Searching films that contain bismuth for a wanted ionisation energy

Our task is to find, among 14 films that contain bismuth, a crystal whose ionisation energy is 8.75 eV, within 0.20 eV. We use HSE06 in VASP 6.6.1 and calculate one candidate after another. Before these calculations, the crystal structures had been relaxed with a different method, PBE.

Each candidate's band gap is known from earlier calculations, as shown in this table:

| candidate | crystal structure | film | band gap (eV) |
|---|---|---|---|
| BiSbSe3(100) | Pnma | 17.4 Å | 1.469 |
| Li3Bi(0001) | P6_3/mmc | 8.5 Å | 1.432 |
| BiVO4(110) | I4_1/amd | 10.5 Å | 3.894 |
| In6BiSb3P2(11-20) | – | 7 Å, P at the surface | 0.837 |
| NaBiS2(11-20) | R-3m | 8.1 Å | 2.587 |
| Al2BiAs(11-20) | R3m | 8.6 Å | 1.268 |
| BiF3(100) | Pnma | 9.8 Å | 5.800 |
| BiSeI(010) | Pnma | 6.3 Å | 2.133 |
| Na2BiSbO4(100) | C2 | 14.7 Å | 2.377 |
| Bi2SeO2(100) | I4/mmm | 3.9 Å | 2.265 |
| Cs5Sr2BiSb2(100) | I4mm | 12.0 Å | 0.470 |
| In2BiAs(110) | – | 10 Å, As at the surface | 0.406 |
| NaBiO2(001) | C2/c | 4.8 Å | 3.484 |
| AlInBiSb(11-20) | R3m | 6.9 Å | 0.505 |

For films that contain bismuth, a larger band gap mostly goes with a higher ionisation energy, as earlier results show. That helps us decide which candidate to try. First we calculate Bi2SeO2(100) and get an ionisation energy of 5.53 eV. The value is below the target. We move to a larger band gap and pick BiF3(100), with 5.800 eV, which gives 8.76 eV. This crystal meets the target of 8.75 eV, so no more candidates need to be checked. In total the search took two runs.